Question: at which biaxial strain in the (10-10) plane does the band gap of Al2GaInO6 (R3) reach 3.319 eV, within 0.010 eV? Answered with PBEsol calculations in Quantum ESPRESSO. Runs are limited to -3.6, -2.4, -1.2 and 0 %.

First run at 0 %: 3.225 eV. First run at an extreme setting: the value is too low. All remaining settings lie on one side of it. Next is −1.2 %, with a result of 3.325 eV. That lies close enough to the target of 3.319 eV, and the search stops here after two runs. Exactly 3.319 eV corresponds to about −1.13 %, by interpolation.